Here the aim was a transverse speed of sound of 2.99 km/s, within 0.06 km/s, among 12 crystals of three elements. Each candidate was calculated in turn at the MACE-MPA-0 level in MACE.

As a starting point, the following table gives the mean nearest-neighbour distance of each candidate from earlier calculations.

| candidate | structure | mean nearest-neighbour distance (Å) |
|---|---|---|
| Mg4TeSe3 | P-43m | 2.64 |
| Cd4TeSe3 | P-43m | 2.73 |
| Th2ZrO6 | P-3m1 | 2.31 |
| VAlCo2 | Heusler | 2.49 |
| Cd7Se2S5 | R3m | 2.60 |
| NaLuO2 | I4_1/amd | 2.24 |
| ScAuSn | P6_3/mmc | 2.87 |
| TaAlO4 | I-4m2 | 1.95 |
| GaIn2Sb3 | P3m1 | 2.78 |
| FeNiPt | Imm2 | 2.60 |
| Ta2ReW3 | Cmm2 | 2.73 |
| Co3Ni2Ru | P3m1 | 2.48 |

In earlier results for crystals of three elements, those with a larger mean nearest-neighbour distance were mostly found to have a lower transverse speed of sound, and the candidates were selected accordingly.

We began with Cd4TeSe3, whose transverse speed of sound comes out as 1.58 km/s.

With the value below the target, we turned to NaLuO2, whose mean nearest-neighbour distance is smaller at 2.24 Å, giving 2.99 km/s.

Accordingly, this is the crystal being sought, found after two runs.